# How the pressure can bring NbV2WSi8 (Pmmm) to a wanted lattice parameter a

The aim of this part is to find the pressure at which the lattice parameter a of NbV2WSi8 (Pmmm) reaches 3.1716 Å, to within 0.0020 Å, using PET-OMat-S calculations in UPET. Only the settings 0, 2, 4 and 8 GPa were available for the runs.

The first run, at 0 GPa, gives 3.1963 Å. It is known that pressure usually shortens the lattice parameters. As the current value was too high, this pointed towards 2 GPa, and that run returned 3.1839 Å. From a linear estimate based on the last two runs, the target should be reached at about 4.0 GPa. Running at the nearest available setting, 4 GPa, gives 3.1722 Å. As this falls within the allowed deviation from 3.1716 Å, the search stopped here, having taken three runs in total.